Calculations with LDA in GPAW are used to find, among 15 crystals of space group R-3c, a crystal whose band gap equals 1.1 eV to within 0.2 eV. Only one candidate is calculated at a time. The structures used here were obtained from a previous relaxation with PBEsol. The mean atomic mass of each candidate is already known and is listed in the following table.

```
candidate  mean atomic mass (u)
TaAgO3                       67
LiNbO3                       30
LuWAs3                      117
LiNO3                        14
AlInO3                       38
NaNO3                        17
LiBiSe3                      91
GaBO3                        26
YAlSe3                       71
TiHgO3                       59
InWAs3                      105
AlBO3                        17
CaCO3                        20
Al2Se3                       58
ScBO3                        21
```

Among crystals of space group R-3c, earlier results indicate that the band gap is mostly smaller where the mean atomic mass is higher. This trend was used in selecting candidates.

The first candidate is LiNbO3, for which a band gap of 2.5 eV is obtained.

A crystal with a higher mean atomic mass is required because the result lies above the target. Al2Se3, with a mean atomic mass of 58 u, is calculated next and gives 1.1 eV.

This is within the tolerance of the target, 1.1 eV, and this crystal is therefore identified as the one sought. The search ended after two runs.